**Locating the biaxial strain in the (001) plane at which Sc3InN (Pm-3m) reaches a set density**

We want the biaxial strain in the (001) plane at which Sc3InN (Pm-3m) has a density of 4.82 g/cm³, to within 0.01 g/cm³. The runs use PBE in VASP 6.6.1. The available settings are -1, -0.5, 0, +0.5 and +1 %. There are no runs at any other setting.

First run, at 0 %: 4.89 g/cm³. We know that stretching a crystal usually lowers its density. With the current value too high, that points to +1 %, and the run there gives 4.82 g/cm³. That is within the tolerance, so the search stops here.